The question here is simple: which biaxial strain in the (0001) plane gives Ga2SbAs (P3m1) a mean nearest-neighbour distance of 2.5744 Å, to within 0.0020 Å? We answer it step by step with PBE calculations in GPAW. You cannot pick any setting you like, though. A run can be carried out at 0, +1, +2 and +3 % only.

We begin at 0 %, which gives 2.5526 Å.

At the moment the value is too low. It helps to recall that stretching a crystal usually moves its atoms apart. Following this, we choose +1 %, and the result is 2.5629 Å.

A straight line through the last two runs reaches the target at about +2.1 %. The nearest setting available is +2 %, which gives 2.5734 Å.

This lies within the tolerance, so the search is finished after three runs.